## Adjusting the biaxial strain in the (001) plane to reach a set volume per atom in VWSi2Ge2 (P4/mmm)

The aim was to find the biaxial strain in the (001) plane for which VWSi2Ge2 (P4/mmm) has a volume per atom of 14.44 Å³, to a tolerance of 0.04 Å³. Calculations were carried out with SevenNet-0 in SevenNet. Runs are available at -2, -1, 0, +1 and +2 % and at no other settings.

We began at 0 %, which yielded 14.09 Å³. The next setting, +2 %, was selected on physical grounds: the value so far was too low, and stretching a crystal usually gives it more volume. This run gave 14.46 Å³.

The result is within the tolerance, and no further runs were needed. In total the search took two runs. By interpolation, the precise value of 14.44 Å³ corresponds to about +1.89 %.